This search uses r2SCAN+rVV10 in VASP 6.6.1 to find out at which pressure the density of ZnCdPbO3 (P4mm) comes to 8.6 g/cm³, within 0.1 g/cm³. For this, the options are 0, 1.5, 3 and 6 GPa, with nothing outside that list.

The first run, at 0 GPa, gives 7.6 g/cm³. The value so far is too low. Since pressure raises the density, the next run uses 3 GPa, which gives 8.2 g/cm³. Using a straight line through the two latest runs, the estimate is about 5.0 GPa. The nearest setting available is 6 GPa. Result: 8.6 g/cm³. That falls within tolerance, which finishes the search in three runs.

Below is a summary of all runs, in the same order in which they were carried out.

| pressure (GPa) | density (g/cm³) |
|---|---|
| 0 | 7.6 |
| 3 | 8.2 |
| 6 | 8.6 |